## Looking for the right band gap among crystals that contain indium

Which of these 14 crystals that contain indium has a band gap of 0.87 eV, within 0.06 eV? We find out by calculating band gap for one candidate after another with LDA in FLEUR. The geometries come from an earlier relaxation with PBEsol. The table below gives the mean atomic mass for all candidates, known in advance.

\begin{tabular}{lrr}
\hline
candidate & structure & mean atomic mass (u) \\
\hline
AlGa2InO6 & R3 & 38 \\
KGaIn2 & F-43m & 85 \\
Al5InAs6 & P3m1 & 58 \\
Sc5In2N7 & C2/m & 39 \\
InSe & Pnnm & 97 \\
Ga2In2SbAs3 & Pm & 89 \\
Cs2InAgCl6 & Fm-3m & 70 \\
InPd3 & Cu3Au type & 109 \\
Sc3In2N5 & I4/mmm & 43 \\
Sc3In2N5 & Immm & 43 \\
In6As4PN & Pmm2 & 86 \\
InSe & I4/mcm & 97 \\
InAg5AuSn & I2\_12\_12\_1 & 121 \\
Al2InP3 & Imm2 & 44 \\
\hline
\end{tabular}

In crystals that contain indium, the trend from earlier results is that the band gap is mostly smaller where the mean atomic mass is higher. We'll let that guide the choice.

We begin with KGaIn2 and get a band gap of 0.00 eV. Too low. Next is Al2InP3, whose mean atomic mass is lower at 44 u, and it gives 1.42 eV. The linear estimate from the last two results says mean atomic mass should be about 60 u. We take Al5InAs6, with 58 u, the closest left, and get 0.90 eV. This one meets the target of 0.87 eV within the tolerance, which makes it the crystal we were after.